This search looks for a crystal with a formation energy of −2.17 eV/atom, within 0.08 eV/atom, among 14 crystals that contain caesium. Each candidate is calculated separately with PET-MAD-S 1.6 as implemented in UPET.

Known values of the mean atomic mass are available for all candidates and are given in the following table.

```
candidate	structure	mean atomic mass (u)
Cs2Rb2BrCl3	P4mm	77.88
Cs2LiAsBr6	P4/mmm	82.71
CsCaF3	cubic perovskite	46.00
CsH	CsCl type	66.96
Cs2AgSbI6	P4/mmm	125.69
Cs2LiGaF6	P-3m1	45.65
Cs3RbLi2In2I12	R3m	112.53
Cs2InCuCl6	Fm-3m	65.69
CsRbBa2I6	Pmn2_1	125.44
Cs3KF4	Pm-3m	64.23
CsTlBrCl	P4mm	113.16
Cs2CdHgCl6	Fm-3m	79.15
CsKF2	P4/mmm	52.50
Cs2LiGaHF5	Cm	43.85
```

Earlier results show that for crystals that contain caesium the formation energy is mostly higher when the mean atomic mass is higher. The choice of candidates follows this trend.

1. The first candidate is Cs2LiGaF6, with a calculated formation energy of −3.11 eV/atom.
2. The result is too low. The next candidate therefore has a higher mean atomic mass: Cs2Rb2BrCl3, at 77.88 u, which gives −2.20 eV/atom.

The result agrees with the target of −2.17 eV/atom within the tolerance, and this crystal is therefore the one that was sought.